Using PBEsol in the unnamed plane-wave code, I searched for the shear strain between [1-100] and [11-20] that brings the mean nearest-neighbour distance of Hf (hcp) to 3.0901 Å, within 0.0010 Å. The available settings are 0, +2.25, +4.5 and +6.75 %. No runs are possible between or beyond these values.

I began with a run at 0 % and got 3.0951 Å.

Starting from the extreme setting gave a result above the target, so there was only one direction left to go. I moved to +2.25 %, and the result was 3.0895 Å.

Since this lies within the tolerance, no further runs were needed. The search took two runs in total.